Searching films with (10-10) faces for a given electron affinity

Which of 10 films with (10-10) faces has an electron affinity of 3.723 eV, within 0.040 eV? The electron affinity is calculated for one candidate at a time, with AM05 in SIESTA. The crystal structures had been relaxed with PBEsol before these calculations.

The band gap of each candidate is known from earlier calculations and is listed below.

| candidate | crystal structure | film | band gap (eV) |
|---|---|---|---|
| BeO(10-10) | wurtzite | 4.7 Å | 5.970 |
| Ga3AsP2(10-10) | – | 10 Å, As at the surface | 1.002 |
| BP(10-10) | wurtzite | 5.5 Å | 0.893 |
| SiGe(10-10) | wurtzite | 16.9 Å, H-capped | 0.704 |
| AlP(10-10) | wurtzite | 13.4 Å | 1.684 |
| CrF3(10-10) | R-3c | 7.1 Å | 0.278 |
| Ga3P2N(10-10) | – | 10 Å, N at the surface | 0.869 |
| AlAs(10-10) | wurtzite | 10.4 Å | 1.578 |
| AlSb(10-10) | wurtzite | 7.5 Å | 1.120 |
| In6SbAs3P2(10-10) | P31m | 19.3 Å | 0.681 |

For films with (10-10) faces, earlier results suggest that the band gap and the electron affinity tend to move in opposite directions. Candidates with a larger band gap are therefore expected to have a smaller electron affinity.

The search begins with AlSb(10-10). Its electron affinity is 3.618 eV. Since the value is too low, we turn to Ga3AsP2(10-10), with a smaller band gap of 1.002 eV. The result is 3.655 eV. Too low. A smaller band gap should help, so BP(10-10) (0.893 eV) comes next and yields 4.370 eV. The search ends here without a match. From the results so far and the rule that guided the search, the wanted crystal should have a band gap between 0.893 eV and 1.002 eV, but none of the untried candidates falls in that range. The closest result came from Ga3AsP2(10-10), at 3.655 eV.